SnO2 (rutile): adjusting the biaxial strain in the (001) plane to set the elastic constant C13

To find the biaxial strain in the (001) plane at which SnO2 (rutile) has an elastic constant C13 of 149 GPa (within 2 GPa), I ran PBEsol calculations in Quantum ESPRESSO 7.5. Calculations can only be done at -3, -2, -1 and 0 %.

The first run, at 0 %, gives 144 GPa. The first result, taken at the outermost setting, was under the target. The search can only move one way from there, so −1 % followed, giving 156 GPa. No available setting hits 149 GPa within the tolerance. The target falls between −1 % and 0 %, and of these 0 % comes closest with 144 GPa. Linear interpolation between them puts the target at roughly −0.4 %.